# Search for the biaxial strain in the (001) plane that gives TiSiO4 (Cmmm) a target in-plane stress

The question is at which biaxial strain in the (001) plane the in-plane stress of TiSiO4 (Cmmm) reaches -8.750 GPa, within 0.800 GPa. Calculations with PBE in CP2K answer it. Runs are possible only at the following settings: -2, -1, +1 and +2 %.

The search starts at -1 %. The result is -4.193 GPa. Status: the value is too high. Known relation: more stretching needs more tensile stress. Next setting: -2 %. Result: -8.902 GPa.

The target of -8.750 GPa is met within the tolerance. The search stops here. An exact -8.750 GPa would follow at roughly -1.97 %, by interpolation between runs.